### Minimum direct gap of CaCdF4 (P4/mmm) as a function of biaxial strain in the (100) plane

Which biaxial strain in the (100) plane brings the minimum direct gap of CaCdF4 (P4/mmm) to 7.23 eV? We accept results within 0.01 eV. Each run is done with VASP 6.6.1 at the G0W0@PBEsol level. Structure relaxation was done separately, with PBE. The list of possible settings is fixed: -1.6, -0.8, 0, +0.8 and +1.6 %. Runs at other settings are not possible.

We start at 0 %. The result is 7.17 eV. The value is below the target. To find the direction, a second run is made at -1.6 %. The result is 7.23 eV. That is close enough to 7.23 eV. We stop after two runs.